The search runs over 8 crystals that contain beryllium. The target volume per atom is 31.75 Å³, within 0.60 Å³. One candidate at a time gets an AM05 calculation in Quantum ESPRESSO. Each candidate comes with a known mean atomic mass. The table shows these values.

```
candidate	mean atomic mass (u)
MgBeHg2Te4 (P3m1)	118.1
TaBe2 (cubic Laves)	66.3
Be2Hg2SeS3 (P3m1)	74.3
MgBeCd2Te4 (P3m1)	96.1
MgZn2BeTe4 (P3m1)	84.3
ZnBeTe2 (P3m1)	82.4
ZnBeS2 (P3m1)	34.6
Be3HgSeS3 (P3m1)	50.3
```

Here is a rule of thumb for crystals that contain beryllium. When the mean atomic mass is higher, the volume per atom is mostly larger, too. Earlier results support this, and we use it to choose.

We calculate Be2Hg2SeS3 first and get 20.33 Å³. That is too low. So we want a crystal whose mean atomic mass is higher. We take MgBeHg2Te4, with a mean atomic mass of 118.1 u. It gives 31.64 Å³. This meets 31.75 Å³ within the tolerance. So the search has found its crystal.